**Tuning the volume per atom of FeNi3 (R-3m) by biaxial strain in the (11-20) plane**

Target: a volume per atom of 10.86 Å³ for FeNi3 (R-3m), within 0.01 Å³. The setting varied is biaxial strain in the (11-20) plane, and the volume per atom is calculated with EAM using LAMMPS. Runs are available only at -0.5, 0, +0.5 and +1 %.

A first calculation at -0.5 % returns 10.67 Å³. Current result: too low. It is known that stretching a crystal usually gives it more volume. That points to +0.5 %, which gives 10.80 Å³. From the last two points, a linear estimate places the target at about +0.96 %. The run at +1 %, the closest setting, returns 10.87 Å³. That is within tolerance of the target, so the search stops here.